So, for TiNbV2Si8 (Pmm2): which biaxial strain in the (001) plane brings its mean nearest-neighbour distance to 2.4746 Å, to within 0.0030 Å? We'll work it out with PBE, using VASP 6.6.1. The runs are limited to -2, -1, 0, +1 and +2 %, with nothing in between.

Our first run is at 0 %, and it comes out at 2.4920 Å. So far the result is too high. The physics helps here: stretching a crystal usually moves its atoms apart. Following that, we pick -1 %, which comes out at 2.4741 Å. This is close enough to 2.4746 Å, within the tolerance, so the search is done after two runs.